Calculations with PBE, run in VASP, can tell us at which thickness of a film with (111) faces the electron affinity of CaF2 (fluorite) comes to 1.423 eV, within a tolerance of 0.005 eV. Only the following settings can be computed: 6.4, 9.6, 12.7 and 15.9 Å.

The first run, at 15.9 Å, gives 1.400 eV. The first run already used a setting at one end of the available range, and its result came out too low. That leaves only settings on one side to try, so the next run uses 9.6 Å. It gives 1.453 eV.

Since the runs at 9.6 Å and 15.9 Å bracket the target, we try 12.7 Å, which lies between them, and get 1.421 eV. With this, the target of 1.423 eV is met within the tolerance, and no further runs are needed.